The aim is to find the strain along [0001] under uniaxial stress at which the volume per atom of Li2TaNbO6 (R3) reaches 10.42 Å³, within 0.01 Å³. This is determined by calculations with PBEsol in VASP. No settings other than -2.25, -1.5, -0.75 and 0 % are accessible in the calculations.

Starting at 0 % gave 10.51 Å³.

It is known that stretching a crystal usually gives it more volume. Because the current value is too high, −0.75 % was chosen next, and it yielded 10.48 Å³.

A linear estimate from the last two results places the target near −2.25 %. The closest available setting is −2.25 %, which gave 10.41 Å³.

With this result inside the tolerance, the search was concluded after three runs.

The following table collects every run described in this section, ordered as they were made.

```
strain (%)  volume per atom (Å³)
0                          10.51
−0.75                      10.48
−2.25                      10.41
```